GaIn3O6 (R3): which biaxial strain in the (0001) plane gives a density of 6.94 g/cm³, to within 0.01 g/cm³? Calculations with PBE in the unnamed code should answer this. The available settings are -1.2, 0, +1.2 and +2.4 %. No runs are possible between or beyond them.

The first calculation, at 0 %, comes out at 6.85 g/cm³.
−1.2 % next, because the value is too low and stretching a crystal usually lowers its density. Result: 6.94 g/cm³.
This is close enough to 6.94 g/cm³, so the search ends here, after two runs.